In this exercise, the biaxial strain in the (001) plane is varied until the in-plane stress of IrO2 (rutile) lies within 0.60 GPa of 3.18 GPa. The in-plane stress is calculated with SevenNet-0 in SevenNet 0.13.0. Runs can only be set up at the following settings: -2.4, -1.2, +1.2 and +2.4 %.

We start at +2.4 % and obtain 5.98 GPa.
So far the result is too high, and it is known that more stretching needs more tensile stress. The search therefore continues with -1.2 % and obtains -2.70 GPa.
Drawing a straight line through the last two results gives an estimate of about +1.2 %. We run at +1.2 %, the nearest available setting, and get 2.82 GPa.
This result lies within the tolerance, and the search ends here.